The target is an effective electron mass of 1.9 mₑ ± 0.1 mₑ for SiO2 (Fd-3m). The required pressure is found from rev-vdW-DF2 runs in CP2K. The accessible settings are restricted to 0, 1.5, 3 and 4.5 GPa.

A first calculation at 0 GPa yields 1.1 mₑ. Since the first run used an end setting and fell short, the remaining candidates lie on one side only. The next run, at 1.5 GPa, gives 1.3 mₑ. The step went the right way but not far enough, so 3 GPa follows. It gives 1.5 mₑ. Moving further in the same direction, to 4.5 GPa, yields 1.9 mₑ. This satisfies the tolerance, and the search is complete after four runs.